**Solving for biaxial strain in the (11-20) plane: the mean nearest-neighbour distance of NbSi2C3 (P3m1)**

We look for the biaxial strain in the (11-20) plane that brings the mean nearest-neighbour distance of NbSi2C3 (P3m1) to 1.893 Å within 0.002 Å, using PBE in CP2K 2026.2. Only -3.6, -2.4, -1.2 and 0 % are available as settings for the runs.

A first run at 0 % returns 1.938 Å. The current result is too high. We use the fact that stretching a crystal usually moves its atoms apart and choose −1.2 % as the next setting. This run gives 1.922 Å. A straight line through the last two runs reaches the target at about −3.4 %. The nearest available setting, −3.6 %, gives 1.893 Å. This matches the target 1.893 Å within the tolerance, so no further run is needed. The search uses three runs.

All runs from the steps above appear below, in the order of calculation.

```
strain (%)  mean nearest-neighbour distance (Å)
0                                         1.938
−1.2                                      1.922
−3.6                                      1.893
```